Tuning the lattice parameter c of Ge3Sn3N8 (P-6) by varying the share of Sn replaced by Si

For Ge3Sn3N8 (P-6), the share of Sn replaced by Si was varied to bring the lattice parameter c to 3.192 Å, within 0.010 Å. Each run was a PET-OMat-S calculation in UPET. Runs were possible only at the settings 0, 33.3, 66.7 and 100 %, so the calculations were limited to these values.

The search began at 100 %, with a result of 3.016 Å.

With the first result too low at the outermost setting, only one direction was left to search. I then ran 66.7 %, and it gave 3.102 Å.

The last two runs, joined by a straight line, pointed to about 32 %. Since the nearest available setting was 33.3 %, the run was made there. It gave 3.187 Å.

This result was close enough to the target of 3.192 Å, and the search was stopped after three runs.